The task: among 11 crystals of space group R3, find one with a band gap of 0.540 eV, within 0.100 eV. Each candidate is calculated in turn with PBEsol in CP2K 2026.2. Before these calculations, the crystal structures had been relaxed with another method, r2SCAN.

We already have the mean atomic mass for all candidates:

| candidate | mean atomic mass (u) |
|---|---|
| Sc2AlInO6 | 32.8 |
| Li7VO6 | 14.0 |
| Nb3V3CoRh | 74.2 |
| Zn2SiSnO6 | 37.4 |
| ScIn5N6 | 58.6 |
| Li2SbAsO6 | 30.7 |
| Al3In3WO12 | 42.2 |
| Sr2Al3Ge3PbH3 | 57.0 |
| AlGa2InO6 | 37.7 |
| Li7TaO6 | 23.3 |
| Li7NbO6 | 17.0 |

The choice is guided by earlier results. In crystals of space group R3, a higher mean atomic mass mostly comes with a smaller band gap. Candidate one is Li2SbAsO6. Its calculated band gap is 3.214 eV. Above target, so the search turns to a higher mean atomic mass. ScIn5N6 has 58.6 u and gives 0.539 eV. This is within the tolerance. It is the crystal we were looking for.